The question here is which of 14 crystals of space group R-3m reaches an effective electron mass of 0.33 mₑ, within 0.05 mₑ. Candidates are calculated one after the other with PBE, using CP2K.

Listed below is the band gap for each candidate, known from calculations carried out earlier.

```json
[
  {"candidate": "NaBiO2", "band gap (eV)": 0.92},
  {"candidate": "Cs2HF", "band gap (eV)": 3.05},
  {"candidate": "BaSrF4", "band gap (eV)": 6.40},
  {"candidate": "KYF4", "band gap (eV)": 7.12},
  {"candidate": "Li4AgF5", "band gap (eV)": 2.25},
  {"candidate": "Rb4PdPtF12", "band gap (eV)": 1.64},
  {"candidate": "ZrTiO4", "band gap (eV)": 1.53},
  {"candidate": "HfSn3S8", "band gap (eV)": 0.60},
  {"candidate": "Sc2InBN4", "band gap (eV)": 1.28},
  {"candidate": "Pb5Te2S3", "band gap (eV)": 0.59},
  {"candidate": "La3YZr4O14", "band gap (eV)": 3.74},
  {"candidate": "LuTlO2", "band gap (eV)": 0.99},
  {"candidate": "KBiO2", "band gap (eV)": 0.86},
  {"candidate": "Sc3InN4", "band gap (eV)": 0.68}
]
```

Earlier results for crystals of space group R-3m show that those with a larger band gap mostly have a larger effective electron mass. This guides the choice of candidates.

1. The first candidate is Pb5Te2S3, and its effective electron mass comes out as 0.14 mₑ.
2. To bring the result up, the search picks a crystal with a larger band gap: NaBiO2 (0.92 eV). It gives 0.34 mₑ.

With this result the search is complete. It took two runs in total.